## Setting the biaxial strain in its plane to get the target electron affinity for NbSn2BiO6 (single layer)

My goal was an electron affinity of 2.717 eV for NbSn2BiO6 (single layer), within 0.006 eV, by adjusting the biaxial strain in its plane. I did the calculations in SIESTA at the PBEsol level. I should mention that the geometries were relaxed beforehand with r2SCAN. I can't choose the setting freely. The runs can be done at 0, +0.8, +1.6 and +3.2 % and at no other values.

At 0 %, the first result was 2.674 eV. The value from my first run was too low, and that run had used the last setting available in that direction. That left one side only, so I tried +0.8 % and got 2.697 eV. Following a straight line through the last two results, I expected the target near +1.50 %. So I tried +1.6 %, the nearest setting, and got 2.729 eV. I could not find a setting within the tolerance. The target, 2.717 eV, lies between what I got for +0.8 % and for +1.6 %, which are next to each other in the list. +1.6 % is closer, with 2.729 eV, and linear interpolation suggests the target would be reached near +1.30 %.